# Search over share of Au replaced by Pd for the bulk modulus of Au (fcc)

Target: bulk modulus of 156.99 GPa for Au (fcc), within 3.00 GPa. Setting to vary: share of Au replaced by Pd. Calculations with PET-MAD-S 1.6 in UPET 0.3.1. The available settings are 0, 25, 50, 75 and 100 %. Nothing in between can be run.

Started at 25 %. Result: 118.99 GPa.

Value too low so far. Direction unknown, so tried 75 %. Got 156.74 GPa.

This meets the target of 156.99 GPa. Done after two runs.